At which pressure does the volume per atom of Ca2CdSnCl8 (P4mm) come to 23.757 Å³, within 0.200 Å³? Calculations with SevenNet-0+D3(BJ) in SevenNet answer this. Keep in mind that calculations are possible at 0, 1.5, 3 and 4.5 GPa only.

At 0 GPa, the first run gives 26.816 Å³.

So far the result is too high, and it is known that pressure lowers the volume per atom. The search therefore continues with 1.5 GPa and obtains 25.465 Å³.

A straight line through the last two runs reaches the target at about 3.4 GPa. The nearest available setting is 3 GPa, which gives 24.503 Å³.

Taking a straight line through the last two points, the target falls at about 4.2 GPa. Running at the nearest setting, 4.5 GPa, gives 23.768 Å³.

Since this is within the tolerance, no further runs are needed. In total the search took four runs.